### Biaxial strain in the (0001) plane required for a target maximum zone-centre phonon frequency without LO shift in LaYO3 (P-3m1)

This section determines the biaxial strain in the (0001) plane for which LaYO3 (P-3m1) has a maximum zone-centre phonon frequency without LO shift of 561 cm⁻¹, with a tolerance of 1 cm⁻¹. The calculations were done with VASP 6.6.1 at the LDA level. Settings other than 0, +1.2, +2.4 and +3.6 % cannot be run.

The search starts at 0 %, with a result of 553 cm⁻¹.

Starting from an end setting gave a result that is too low. The search therefore proceeds in the one direction left open, to +2.4 %, where the result is 558 cm⁻¹.

A straight line through the last two runs reaches the target at about +3.8 %. The nearest available setting is +3.6 %, which gives 561 cm⁻¹.

This is within the tolerance, and the search ends.